# Finding the thickness of a film with (11-20) faces that gives In2PN (P3m1) a chosen minimum direct gap

At which thickness of a film with (11-20) faces does the minimum direct gap of In2PN (P3m1) reach 1.730 eV, within 0.070 eV? Calculations with PBEsol in VASP 6.6.1 answer this. Runs can be made at 3.8, 5.7, 7.6 and 9.5 Å only.

The search starts at 9.5 Å. This gives 0.407 eV.

A result that is too low at an extreme setting leaves settings on one side only. The search therefore continued with 5.7 Å. This run gave 0.697 eV.

The direction was right, but the step was too short. A run at 3.8 Å follows. The result is 1.712 eV.

This is within the tolerance, and the search ended.